At which pressure does the density of Ba2LaTaO6 (R-3) reach 7.16 g/cm³, give or take 0.04 g/cm³? Calculations with PBE in SIESTA 5.4.2 can answer that. Only 0, 4, 8 and 16 GPa are available as settings for the runs.

At 16 GPa, the first calculation comes out at 7.70 g/cm³. Physics gives a clear hint here, since pressure raises the density. As the value so far is too high, the next step is 8 GPa, which yields 7.34 g/cm³. Drawing a straight line through the last two results puts the target near 4.0 GPa. We take 4 GPa, the closest setting on offer, and get 7.14 g/cm³. This is close enough to the target of 7.16 g/cm³, and the search stops.

The table below lists every run described above, in the order in which they were made.

```
pressure (GPa)  density (g/cm³)
16                         7.70
8                          7.34
4                          7.14
```